The aim is to identify the strain along [010] under uniaxial stress for which the transverse strain of FeCoNiPt (Pmmm) equals -0.741 % to within 0.080 %. This is addressed by calculations with SIESTA at the LDA level. The settings accessible to the calculations are restricted to -2, -1, +1 and +2 %.

The first calculation, at -2 %, gives 0.821 %. Because a crystal that is stretched in one direction usually shrinks across it, and the current value is too high, the search was moved to -1 %. There, 0.408 % was obtained. Assuming a linear dependence between the last two points, the target would be reached at about +1.8 %. At +2 %, the nearest setting available, -0.749 % is obtained. This result meets the target within the tolerance. The search was accordingly concluded, three runs having been made in all.